**Finding a crystal with a wanted Young's modulus among crystals of space group P31m**

Using Stillinger-Weber in LAMMPS 22 Jul 2025, I calculated the Young's modulus for one candidate at a time, to find which of 12 crystals of space group P31m reaches 73.3 GPa within 2.0 GPa.

From earlier calculations, the volume per atom of every candidate is already known. The values are as follows.

| candidate | volume per atom (Å³) |
|---|---|
| Cd6Te3SeS2 | 29.659 |
| Cd3Hg3TeSe2S3 | 27.250 |
| Cd12TeSe2S9 | 25.988 |
| Cd5HgTe6 | 33.930 |
| Zn6Te3Se2S | 25.173 |
| Zn6Cd6TeSe2S9 | 23.408 |
| Hg6Te3SeS2 | 29.625 |
| Hg3SeS2 | 26.078 |
| ZnHg5Te6 | 32.760 |
| Cd5HgSe6 | 27.755 |
| Zn3CdHg2Te3Se3 | 27.741 |
| Cd12Te2SeS9 | 26.441 |

In earlier results for crystals of space group P31m, the volumes per atom and Young's moduli mostly move in opposite directions, a larger volume per atom going with a lower Young's modulus. I used this when choosing among the candidates. The first candidate was Hg6Te3SeS2, for which the Young's modulus came out as 43.8 GPa. Since this falls short of the target, I turned to a crystal with a smaller volume per atom, namely Zn6Te3Se2S (25.173 Å³), and obtained 89.7 GPa. On a straight line through the two latest results, the target corresponds to a volume per atom of about 26.764 Å³. Among the remaining crystals, Cd12Te2SeS9 is closest at 26.441 Å³. It gave 87.4 GPa. Since this exceeds the target, I turned to a crystal with a larger volume per atom, namely Cd5HgSe6 (27.755 Å³), and obtained 73.5 GPa. This crystal is therefore the one sought, found after four runs.